Matching an elastic constant C13 within crystals of space group P-4m2

Among 9 crystals of space group P-4m2, one with an elastic constant C13 of 58.5 GPa (tolerance 5.0 GPa) is wanted. Candidates are calculated singly with SevenNet-l3i5 in SevenNet. Previous calculations provide the volume per atom of every candidate, as listed below.

| candidate | volume per atom (Å³) |
|---|---|
| Gd2MnFeSi2 | 18.29 |
| In2SbAs | 33.02 |
| GeSn2C | 22.33 |
| VCo2MoSi2 | 13.82 |
| FeCoNi3Pt3 | 12.69 |
| Lu2O3 | 14.72 |
| In2SbP | 31.36 |
| TaSiC2 | 12.39 |
| Al3GaSb2P2 | 24.86 |

The choice of candidate follows a trend seen in earlier results for crystals of space group P-4m2: a larger volume per atom mostly comes with a lower elastic constant C13.

The first candidate is TaSiC2, with an elastic constant C13 of 153.2 GPa.

Since the value is too high, we choose GeSn2C, whose volume per atom is larger at 22.33 Å³. The result is 63.5 GPa.

This is the crystal the search was looking for.